**Locating a crystal with a set effective electron mass among crystals that contain boron**

Which of 11 crystals that contain boron has an effective electron mass of 0.207 mₑ, within 0.008 mₑ? The effective electron mass is calculated with HSE06 in the unnamed plane-wave code, one candidate at a time. Earlier calculations give the band gap for each candidate, as follows.

| candidate | structure | band gap (eV) |
|---|---|---|
| InCu2BSe4 | I-4 | 1.77 |
| Cu2B2Te3S | C2 | 1.63 |
| GaCu2BSe4 | I-4 | 2.12 |
| GaAg2BSe4 | I-4 | 1.92 |
| AgBSe2 | I-42d | 2.65 |
| GaAg2BSeS3 | P1 | 2.55 |
| GaAg2BS4 | I-4 | 2.79 |
| TlCu2BSe4 | I-4 | 1.02 |
| GaAg2BSe2S2 | C2 | 2.31 |
| AlCu2BSe4 | I-4 | 2.65 |
| GaAg2BSe3S | P1 | 2.11 |

Within crystals that contain boron, earlier results show band gap and effective electron mass mostly rising together, a larger band gap with a larger effective electron mass. This guides the search.

AlCu2BSe4 is calculated first and gives 0.239 mₑ. Too high. Next is a crystal with a smaller band gap: GaAg2BSe2S2, at 2.31 eV. It gives 0.181 mₑ. The last two results, joined by a straight line, suggest a band gap of about 2.46 eV. The nearest candidate still available is GaAg2BSeS3 at 2.55 eV. It gives 0.201 mₑ. This meets the target within the tolerance, so the search ends here with this crystal.